To find which of 10 crystals that contain selenium has a mean nearest-neighbour distance of 2.562 Å within 0.009 Å, we run PET-OMat-S+D3(BJ) calculations in UPET 0.3.1, one candidate at a time. Each candidate's mean atomic mass is known in advance, as the following table shows.

```
candidate	structure	mean atomic mass (u)
ZrHf3Se8	C2/m	104.87
ZrHfSe2S2	Cm	81.96
ZnGeSeC	I2_12_12_1	57.25
Zr3HfSe7S	P3m1	86.42
Cd5SnSeS5	Cm	76.67
Cu2GePbSe4	I-4	90.35
Ga8Se7S	Cm	71.42
Mg3HgSe4	P-43m	73.67
MgZnHg6Te6SeS	R3m	135.62
W2SeS3	Pm	90.47
```

Looking at earlier results for crystals that contain selenium, a higher mean atomic mass usually comes with a larger mean nearest-neighbour distance. The search makes use of this. We begin with ZrHfSe2S2, whose mean nearest-neighbour distance comes out as 2.584 Å. Too high, so a lower mean atomic mass is called for. The next choice is Cd5SnSeS5, at 76.67 u, and it yields 2.557 Å. That makes it the crystal the search was after, and it ends after two runs.